Minimum direct gap among crystals of space group Cm

Here the target is a minimum direct gap of 2.28 eV, within 0.10 eV. There are 10 crystals of space group Cm to choose from. We work through them one at a time with PBEsol in VASP. From earlier calculations we have the volume per atom of all candidates. The table lists them.

| candidate | volume per atom (Å³) |
|---|---|
| YGa2N3 | 13.4 |
| Al7GaN8 | 10.6 |
| MgZn3Hg2Se6 | 25.0 |
| Zn3CdHg2S6 | 22.1 |
| ScAl2Ga2InN6 | 12.2 |
| Mg2TiSiO6 | 10.8 |
| MgZn3Se4 | 23.4 |
| RbGeI2Br | 38.9 |
| HfCdO3 | 12.3 |
| B3SbAsP | 14.2 |

We use a rule from earlier results for crystals of space group Cm. A larger volume per atom usually comes with a smaller minimum direct gap. This guides the choice.

1. The first candidate is B3SbAsP. Its minimum direct gap comes out at 0.95 eV.
2. A smaller volume per atom should bring the value up. So we try Mg2TiSiO6, at 10.8 Å³. The result is 3.77 eV.
3. Drawing a straight line through the last two results suggests a volume per atom of about 12.6 Å³. Next is HfCdO3, which comes nearest with 12.3 Å³. It returns 2.21 eV.

This crystal meets the target of 2.28 eV. The search is complete.